The aim is to find which of 14 crystals of space group R-3m that contain nitrogen has a density of 11.4 g/cm³, within 0.3 g/cm³. The density is calculated for one candidate at a time with MACE-MPA-0 in MACE. The candidates and their known mean atomic masses are listed in the table.

| candidate | mean atomic mass (u) |
|---|---|
| Hf4NbN5 | 88 |
| Hf5CN4 | 96 |
| Hf2CN | 96 |
| Na3LiNb4N8 | 35 |
| Ti4NbN5 | 35 |
| Zr2TiMo2N5 | 49 |
| TaCrN2 | 65 |
| Zr2Ti3N5 | 40 |
| Ga3In2N5 | 51 |
| CaCN2 | 20 |
| Zr4NbN5 | 53 |
| Zr3NbC2N2 | 52 |
| NbAlN2 | 37 |
| Hf3Cr2N5 | 71 |

The next candidate was chosen using a trend from earlier results for crystals of space group R-3m that contain nitrogen: a higher mean atomic mass mostly goes with a higher density.

The first candidate is Hf2CN, and its density comes out as 13.1 g/cm³.

Since the value is too high, the next candidate is Hf4NbN5, with a lower mean atomic mass of 88 u. Its result is 12.6 g/cm³.

The last two results give a linear estimate of about 69 u for the mean atomic mass. Among the candidates left, Hf3Cr2N5 is closest with 71 u, and its result is 11.4 g/cm³.

The search stopped here, since this crystal gives the required value within the tolerance.